# Adjusting strain along [100] under uniaxial stress to reach a target uniaxial stress in GaIn7Te4Se4 (Pm)

At which strain along [100] under uniaxial stress does the uniaxial stress of GaIn7Te4Se4 (Pm) come to 0.9 GPa, to within 0.1 GPa? This question is addressed through MACE-MPA-0+D3(BJ) calculations carried out in MACE 0.3.16. Only the settings -2, -1, +1 and +2 % are open to calculation in the present work.

The initial run was made at +1 % and produced 0.4 GPa.

Because more stretching needs more tensile stress, a value that is too low indicates which side of the range to pursue. The run at +2 % was chosen on that basis and yields 0.9 GPa.

This value agrees with the target of 0.9 GPa within the tolerance, and the search ends here.